Among 14 crystals that contain magnesium, which one reaches an effective electron mass of 0.356 mₑ, within 0.030 mₑ? Calculations with PBEsol in GPAW go through them one at a time.

Earlier calculations already give the band gap of each candidate:

| candidate | band gap (eV) |
|---|---|
| MgZn4CdO6 (P3m1) | 0.30 |
| MgCN2 (R-3m) | 3.67 |
| Mg3ZnSi4O12 (C2) | 4.08 |
| Mg2HgSeS2 (Imm2) | 1.31 |
| Mg5HgS6 (P3m1) | 1.41 |
| Mg2Zn3CdSe6 (P3m1) | 1.04 |
| Li2MgSnSe2S2 (Pc) | 2.08 |
| Mg3ZnO4 (C2/m) | 3.21 |
| Mg4ZnCdAs4 (Pm) | 0.49 |
| Mg3Zn3Te5Se (P3m1) | 0.95 |
| MgCr2O4 (spinel) | 0.77 |
| BaCaMgTeO6 (F-43m) | 2.49 |
| MgAg2SiTe4 (I-4) | 0.83 |
| MgZnSeS (R3m) | 1.88 |

Among crystals that contain magnesium, a larger band gap has mostly gone with a larger effective electron mass in earlier results. That is used here to pick candidates.

1. For the first candidate, Mg2Zn3CdSe6, the calculated effective electron mass is 0.114 mₑ.
2. Below target. Next is Li2MgSnSe2S2, chosen for its larger band gap (2.08 eV), and it gives 0.331 mₑ.

This is the crystal we were looking for, found after two runs.